The question addressed is which share of Si replaced by C brings the volume per atom of Si (diamond) to 6.66 Å³, within 0.50 Å³. Answers are obtained from PBEsol calculations carried out in GPAW. Within this study, a crystal can be evaluated at 0, 12.5, 50, 75 and 100 % only.

The first run, at 75 %, gives 7.95 Å³.

The result lies above the target. To establish which way to proceed, the calculation is repeated at 100 %, with the result 5.60 Å³. The adjacent settings 75 % and 100 % enclose the target of 6.66 Å³ between their results, and no further setting lies between them. Neither result is within the tolerance. The closest result is that of 100 %, 5.60 Å³, and a straight line between the two reaches the target near 89 %.